**Searching over the biaxial strain in the (100) plane for a wanted volume per atom of Ni4SiGe3 (Pm)**

We vary the biaxial strain in the (100) plane for Ni4SiGe3 (Pm). The goal is a volume per atom of 12.62 Å³, within 0.01 Å³. The calculations use PBEsol in Quantum ESPRESSO. The runs are limited to -2.4, -1.6, -0.8 and 0 %.

The first run is at 0 %. It gives 12.77 Å³. So far the result is too high. Since stretching a crystal usually gives it more volume, we move to -0.8 %. The result is 12.70 Å³.

Draw a straight line through the last two results. It meets the target near -1.71 %. The closest setting we can use is -1.6 %, which gives 12.63 Å³. The tolerance is met. The search took three runs in total.

Here are all of these runs in one table. The first row is the earliest run.

```
strain (%)  volume per atom (Å³)
0                          12.77
-0.8                       12.70
-1.6                       12.63
```